Task: find the biaxial strain in its plane at which NbWTe4 (single layer) has a mean nearest-neighbour distance of 2.7334 Å ± 0.0008 Å, using PBEsol in VASP 6.6.1. You can run the calculation at 0, +1, +2 and +4 %, but at no other setting.

The first run, at 0 %, gives 2.7290 Å.

The current result is too low. Because stretching a crystal usually moves its atoms apart, the step goes to +1 %. It gives 2.7331 Å.

That meets the target 2.7334 Å within the tolerance. Search complete after two runs.